At which biaxial strain in the (001) plane does the minimum direct gap of WSnO5 (Pm) reach 0.870 eV, within 0.010 eV? PBEsol calculations in VASP are used to find out. Runs are available only at -1.5, -0.75, 0, +0.75 and +1.5 %.

The first run, at −1.5 %, gives 1.040 eV. A run at one limit of the range gave a value that is too high. The search can only move inward from there. Next comes −0.75 %, with a result of 0.942 eV.

A linear estimate from the last two runs puts the target near −0.20 %. The closest setting available is 0 %, and it yields 0.873 eV. The search is complete after three runs, since this value is within the tolerance.